## Finding the pressure that gives Sr2AlBiO6 (Fm-3m) a wanted mean nearest-neighbour distance

This section searches for the pressure that brings the mean nearest-neighbour distance of Sr2AlBiO6 (Fm-3m) to 2.0741 Å, within 0.0020 Å. All runs use PBEsol in VASP. The calculations are possible at 0, 3, 6 and 9 GPa and at no other setting.

The search starts at 0 GPa, where the result is 2.1015 Å. The current value is too high, and pressure usually brings the atoms closer together. The next setting is therefore 6 GPa. It returns 2.0738 Å. This lies within the tolerance of the target, so the search ends after two runs. If we interpolate between the runs, we find that exactly 2.0741 Å lies at about 5.94 GPa.